At which thickness of a film with (001) faces does the band gap of KI (rock salt) reach 3.985 eV, within 0.006 eV? We answered this with calculations using PBEsol in GPAW 26.7.0. Calculations are available only at 7, 10.5, 14 and 17.5 Å, so the answer is limited to these settings.

At 7 Å, the starting point, the result is 4.085 eV.

With the first run at an extreme setting giving too high a value, there was only one way to go, and 14 Å was run next, giving 3.988 eV.

At 14 Å we obtain 3.988 eV, close enough to 3.985 eV, and the search is complete after two runs.